Target: a mean nearest-neighbour distance of 2.089 Å for ZnCd3O4 (P-43m), within 0.001 Å. To get there, the biaxial strain in the (111) plane is changed and each run is calculated in Quantum ESPRESSO with PBE. Calculations are limited to -1, -0.5, 0, +0.5 and +1 %.

First run at 0 %: 2.094 Å.

So far the value is too high. Known from physics: stretching a crystal usually moves its atoms apart. Next run uses -0.5 % and gives 2.089 Å. That is within the tolerance of the target, so the search stops here.